# Search over biaxial strain in the (001) plane for a chosen in-plane stress of Si2Ge2SnC (I-4m2)

The target was an in-plane stress of 1.3 GPa for Si2Ge2SnC (I-4m2), within 0.2 GPa, reached by varying the biaxial strain in the (001) plane. The calculations used PBEsol in GPAW 26.7.0. Runs were possible only at -1.6, -0.8, +0.8 and +1.6 %.

The first run, at −1.6 %, gave −1.6 GPa. The value so far was too low. Since more stretching needs more tensile stress, the next run used −0.8 %, which gave −0.7 GPa. A straight line through the last two runs reached the target at about +0.98 %. The nearest available setting, +0.8 %, gave 0.6 GPa. A straight line through the two latest runs gave about +1.66 % for the target, so the next run was at +1.6 %, the closest available. It gave 1.4 GPa. As this lay within the tolerance, the search stopped here, having used four runs.